Task: find the strain along [0001] under uniaxial stress at which Mg2Cd3Te5 (R3m) has a density of 4.868 g/cm³ (tolerance 0.004 g/cm³). Calculations are run with r2SCAN in VASP 6.6.1. Runs are possible only at the following settings: -2, -1, 0, +1 and +2 %.

The first run is made at 0 %. Result: 4.909 g/cm³. Because stretching a crystal usually lowers its density, and the value obtained so far is too high, the search was moved to +2 %. This run gave 4.867 g/cm³. This is within the tolerance, and the search ends. The interpolated setting for 4.868 g/cm³ is about +1.95 %.